We look for the share of As replaced by Sb that gives Al2Ga4As3P3 (Cm) a density of 4.050 g/cm³, within 0.020 g/cm³. Each run is a PBE calculation in VASP. You can run the calculation at 0, 33.3, 66.7 and 100 %, but at no other setting.

First we calculate at 100 %. This gives 4.357 g/cm³.

The first setting was at the edge of the range. Its result is too high. The remaining settings all lie on one side of it. Next comes 66.7 %, which gives 4.273 g/cm³.

We keep going in the same direction. At 33.3 % we get 4.173 g/cm³.

The last step went the right way, but not far enough. We go further, to 0 %. This gives 4.052 g/cm³.

That meets the target of 4.050 g/cm³. No more runs are needed.